Goal: the share of N replaced by P at which the mean nearest-neighbour distance of BN (wurtzite) reaches 1.95 Å, within 0.02 Å. Calculations use PBEsol in the unnamed code. The choice is limited to 0, 16.7, 66.7, 83.3 and 100 %. Runs at other settings are not possible.

At 0 %, the first calculation gives 1.56 Å. Run one was at an extreme setting. The value was below the target. Only one direction is left to search. 66.7 % was tried next. Result: 1.71 Å.

Not far enough yet. Going on to 83.3 % gives 1.79 Å. Right direction, too short a step. Next: 100 %. Result: 1.95 Å. The value is within the tolerance. The target was 1.95 Å. Runs made: four runs.

Here are the runs, in the order in which they were done.

| share replaced (%) | mean nearest-neighbour distance (Å) |
|---|---|
| 0 | 1.56 |
| 66.7 | 1.71 |
| 83.3 | 1.79 |
| 100 | 1.95 |